**Control of the uniaxial stress of ZrSiC2 (P6_3mc) by strain along [0001] under uniaxial stress**

PBEsol calculations with Quantum ESPRESSO locate the strain along [0001] under uniaxial stress giving ZrSiC2 (P6_3mc) a uniaxial stress of 3.22 GPa (tolerance 0.30 GPa). Calculations are available only at -1, -0.5, +0.5 and +1 %.

The first run, at -0.5 %, gives -1.54 GPa.

The value is too low. Since more stretching needs more tensile stress, the next setting is +1 %, which gives 3.07 GPa.

This is within tolerance of the target, and no further runs are needed.